For MgO (rock salt), we seek the biaxial strain in the (110) plane that brings the isotopically pure lattice thermal conductivity at 300 K to 42.29 W/(m K), allowing a deviation of 1.00 W/(m K). The values come from Quantum ESPRESSO 7.5 calculations with PBEsol. Calculations are available at -1, 0, +1 and +2 % and at no other settings.

The search opens with a run at 0 %, which gives 61.34 W/(m K). This is too high. Since a single run does not show in which direction to move, a second run is made at +2 %. It gives 42.37 W/(m K). Thus +2 % is the setting sought, with a value of 42.37 W/(m K), found after two runs.